The task is to find a crystal with a volume per atom of 11.05 Å³, within 0.30 Å³, among 11 crystals that contain fluorine. The volume per atom of each candidate is computed separately with LDA in CP2K. Known values of the mean atomic mass for the candidates are as follows.

```
candidate          structure  mean atomic mass (u)
Mg3HgF8                 Pmmm                 35.46
HgF                   I4/mmm                109.79
Mg3CdF8                 Pmmm                 28.11
ZnCd2Br4F2            P4/mmm                 71.98
KZnF3       cubic perovskite                 32.29
CuBiF4                  R-3m                 58.09
Cs2CdPbF6               R-3m                 69.94
InF3               ReO3 type                 42.95
NiSb2F12                 P-1                 35.35
K2MgZnF6               Fm-3m                 28.19
Mg3ZnF8                 Pmmm                 24.19
```

For crystals that contain fluorine, earlier results indicate that the volume per atom is mostly larger where the mean atomic mass is higher. The choice of candidates follows this trend. For InF3, the first candidate, the calculation gives 17.40 Å³. The value exceeds the target, so the choice moves to a lower mean atomic mass. Mg3ZnF8 (24.19 u) gives 10.85 Å³. Since this agrees with the target 11.05 Å³, the crystal sought has been found.